**Search over the biaxial strain in the (0001) plane for a target mean nearest-neighbour distance in Ca2P (R-3m)**

The target is a mean nearest-neighbour distance of 2.8099 Å ± 0.0010 Å for Ca2P (R-3m). The biaxial strain in the (0001) plane is varied and each setting is evaluated with r2SCAN+D3(BJ) in GPAW 26.7.0. Calculations are available only at the following settings: -1.5, -1, -0.5 and 0 %.

Starting at 0 %, the calculation returns 2.8237 Å. The current value is too high. Since stretching a crystal usually moves its atoms apart, the next run uses -0.5 % and gives 2.8166 Å. A straight line through the last two runs reaches the target at about -0.97 %. The nearest available setting, -1 %, gives 2.8097 Å. The target of 2.8099 Å is thus reached within tolerance after three runs.

For reference, the full set of runs is tabulated below in order of execution.

```json
[
  {"strain (%)": 0, "mean nearest-neighbour distance (Å)": 2.8237},
  {"strain (%)": -0.5, "mean nearest-neighbour distance (Å)": 2.8166},
  {"strain (%)": -1, "mean nearest-neighbour distance (Å)": 2.8097}
]
```